Among 13 crystals of three elements, we look for one whose effective hole mass comes to 0.178 mₑ within 0.030 mₑ, calculating the effective hole mass with r2SCAN in VASP 6.6.1 for one candidate after another.

As a starting point, the following table lists the band gap for each candidate, as known from earlier calculations.

```
candidate,structure,band gap (eV)
ZnGeN2,Pna2_1,2.298
BiPS4,Cmcm,1.518
ZnCd3Te4,Cm,1.218
Ca2MgO3,P-3m1,4.561
LuGaO3,cubic perovskite,3.548
Al5In3Sb8,P3m1,0.674
KNbSe3,R3m,0.324
GaSiO3,P-31m,4.530
Cd6SeS5,Cm,1.450
HfPdSn,half-Heusler,0.493
Al4InN5,R-3m,3.582
Ga3In2As5,Cm,0.424
Ga3AsP2,Imm2,1.727
```

In earlier results for crystals of three elements, the band gap and the effective hole mass have mostly risen together, so that a larger band gap points to a larger effective hole mass. This serves as a guide for the search.

A first calculation, for Cd6SeS5, gives 0.409 mₑ. As the last result is too high, we move to Ga3In2As5, whose band gap is smaller at 0.424 eV, and obtain 0.074 mₑ. Taking the last two results as lying on a straight line, one expects the target near a band gap of 0.743 eV. We therefore calculate Al5In3Sb8, whose band gap of 0.674 eV is the closest left, and obtain 0.184 mₑ. This meets the target 0.178 mₑ within the tolerance, and the search among the crystals concludes after three runs.